Question: which of 14 crystals that contain cadmium has a maximum zone-centre phonon frequency without LO shift of 212.86 cm⁻¹, within 20.00 cm⁻¹? The maximum zone-centre phonon frequency without LO shift is calculated for one candidate at a time, with PET-OMat-S in UPET. Listed here: volume per atom for every candidate, taken from earlier calculations.

| candidate | volume per atom (Å³) |
|---|---|
| Ba2CdHgO4 (P4/mmm) | 21.754 |
| MgZn2CdS4 (Amm2) | 22.334 |
| LiCd (Fd-3m) | 19.217 |
| CdCu (Fd-3m) | 16.470 |
| Cd2Fe3Ni3C2 (P4mm) | 11.530 |
| CdSnS2 (R-3m) | 22.989 |
| Cd4HgTe5 (Imm2) | 36.494 |
| MgCd3Se2S2 (Cm) | 27.171 |
| CdTe (wurtzite) | 36.371 |
| CdCo2O3 (P3m1) | 13.723 |
| Cd3Se2S (I-4m2) | 28.599 |
| Cd3BiSbAs2 (P-6m2) | 35.164 |
| Mg2Cd4SeS5 (P3m1) | 25.755 |
| BeCd2PbSe4 (Pmm2) | 27.965 |

For crystals that contain cadmium, earlier results link a larger volume per atom with a lower maximum zone-centre phonon frequency without LO shift in most cases. Candidates are picked with this in mind.

Starting with LiCd, the maximum zone-centre phonon frequency without LO shift comes out at 305.06 cm⁻¹. Since the value is too high, a crystal with a larger volume per atom is chosen next. This is MgZn2CdS4, with 22.334 Å³, and it gives 331.39 cm⁻¹. The rule of thumb fails for MgZn2CdS4: its result lies further off. The volume per atom is only a rough guide. To bring the value down, BeCd2PbSe4 is chosen (volume per atom 27.965 Å³, larger). Result: 509.56 cm⁻¹. BeCd2PbSe4 does not fit the trend and moves the value away from the target. The volume per atom cannot be the whole story. To bring the value down, Cd4HgTe5 is chosen (volume per atom 36.494 Å³, larger). Result: 142.98 cm⁻¹. Drawing a straight line through the two latest points gives a volume per atom of roughly 34.868 Å³. Cd3BiSbAs2, with 35.164 Å³, is nearest and yields 223.01 cm⁻¹. This crystal fits the target, and the search ends after five runs.